Which of 11 crystals of space group P3m1 has a density of 7.1 g/cm³, within 0.1 g/cm³? To find out, the density is calculated with LDA in CP2K for one candidate at a time. Before the search begins, the mean atomic mass is known for all candidates. The values are listed below.

```
candidate,mean atomic mass (u)
YAl2GaN4,33.6
InGe2BiTe5,123.0
Ga2InSb3,103.3
AlGa2As2P,57.9
VMoTe2Se2,93.3
Ca2AsCl,47.6
Bi4SeS,157.8
GaIn2BiP2,95.0
SnPbP2,97.0
AlIn2N3,49.8
B4AsN3,20.0
```

To guide the choice, we rely on earlier results for crystals of space group P3m1: in these, a higher mean atomic mass is mostly found together with a higher density.

For B4AsN3, the first candidate, the calculation yields 4.5 g/cm³.

We are below the target, so a crystal with a higher mean atomic mass comes next. For VMoTe2Se2, with 93.3 u, the value is 7.1 g/cm³.

This crystal therefore meets the target of 7.1 g/cm³ within the tolerance, and the search ends after two runs.